The target is a density of 8.98 g/cm³ for PbO2 (rutile), within 0.01 g/cm³. We calculate with PBE in VASP 6.6.1 to locate the strain along [110] under uniaxial stress that gives it. Runs are available at -0.8, 0, +0.8 and +1.6 % and at no other setting.

We start at 0 % and obtain 8.93 g/cm³. It is known that stretching a crystal usually lowers its density. As the present result is too low, the search continues with −0.8 % and finds 8.98 g/cm³. This falls inside the tolerance, and no further run is needed.